The aim is to locate the strain along [11-20] under uniaxial stress for which the volume per atom of Si9GeSn6 (R3m) comes to 25.892 Å³ within 0.010 Å³, using PBE in VASP 6.6.1. Keep in mind that the available settings are limited to -1.5, -1, -0.5 and 0 %.

The first run, at −1 %, gives 25.948 Å³. The value so far is too high, and since stretching a crystal usually gives it more volume, the next setting to try is −1.5 %, which gives 25.887 Å³. This is close enough to the target of 25.892 Å³, and the search ends after two runs. For exactly 25.892 Å³, the interpolation between runs points to roughly −1.459 %.